## Target effective hole mass among crystals of three elements

Target: an effective hole mass of 1.268 mₑ ± 0.030 mₑ, sought among 11 crystals of three elements. Each candidate is a separate r2SCAN+D3(BJ) calculation in GPAW 26.7.0. Previous calculations supply the minimum direct gap of each candidate, shown in the table that follows.

<table>
<tr><th>candidate</th><th>minimum direct gap (eV)</th></tr>
<tr><td>Al2TeSe (P3m1)</td><td>1.90</td></tr>
<tr><td>ZnSnO2 (P4/nmm)</td><td>1.61</td></tr>
<tr><td>ZnBeS2 (P3m1)</td><td>3.90</td></tr>
<tr><td>SbSBr (Pnma)</td><td>2.12</td></tr>
<tr><td>Ga6Se5S (Cm)</td><td>1.56</td></tr>
<tr><td>Hf2SnS6 (C2/m)</td><td>1.71</td></tr>
<tr><td>Ga2HgTe4 (I-4)</td><td>1.22</td></tr>
<tr><td>MoTeSe (P6_3mc)</td><td>1.31</td></tr>
<tr><td>Mg3H4O5 (P-3m1)</td><td>4.99</td></tr>
<tr><td>B3AsP2 (I-4m2)</td><td>1.24</td></tr>
<tr><td>Zn2PI (P3m1)</td><td>1.26</td></tr>
</table>

Earlier results for crystals of three elements show that those with a larger minimum direct gap mostly have a larger effective hole mass, and this guided the choice of candidates.

1. The first candidate is Zn2PI, with an effective hole mass of 0.285 mₑ.
2. Too low. Moving to a larger minimum direct gap, the search takes Mg3H4O5, at 4.99 eV, which returns 1.285 mₑ.

That matches 1.268 mₑ closely enough, so the search stops after two runs.